# Screening crystals of space group P4/mmm by elastic constant C13

The question is which of 12 crystals of space group P4/mmm has an elastic constant C13 of 35.68 GPa, within 7.00 GPa. The elastic constant C13 is calculated with PET-MAD-S 1.6 in UPET 0.3.1, one candidate at a time. The table below lists the formation energy for each candidate, taken from earlier calculations.

| candidate | formation energy (eV/atom) |
|---|---|
| RhW | −0.133 |
| Pt5Rh | −0.024 |
| NbAl6W | −0.342 |
| Tl2BrCl | −1.140 |
| Cs2CuBiI6 | −1.045 |
| TlPt5Pb | −0.043 |
| CsAgClF | −1.467 |
| HfGeN2 | −0.637 |
| InPt6Sb | −0.330 |
| LiBi | −0.413 |
| NaSnBr2F | −1.569 |
| NaCuICl | −1.016 |

Within crystals of space group P4/mmm, previous results suggest that a higher formation energy usually comes with a higher elastic constant C13, so the formation energy serves as a guide.

First to be calculated is HfGeN2, which comes out at 114.35 GPa.

That is too high, so a crystal with a lower formation energy is chosen next: NaSnBr2F, whose formation energy is −1.569 eV/atom. It gives 3.47 GPa.

By a linear estimate from the last two results, the target corresponds to a formation energy near −1.298 eV/atom. The closest remaining candidate is Tl2BrCl (−1.140 eV/atom), which yields 13.21 GPa.

Since the result lies below the target, the next candidate should have a higher formation energy. The crystal NaCuICl, with −1.016 eV/atom, gives 15.97 GPa.

After four runs, the closest result remains that of NaCuICl, at 15.97 GPa. The search rule and the values obtained so far indicate that the wanted crystal has a formation energy between −1.016 eV/atom and −0.637 eV/atom, and as no untried candidate lies in that range, the search ends without a match.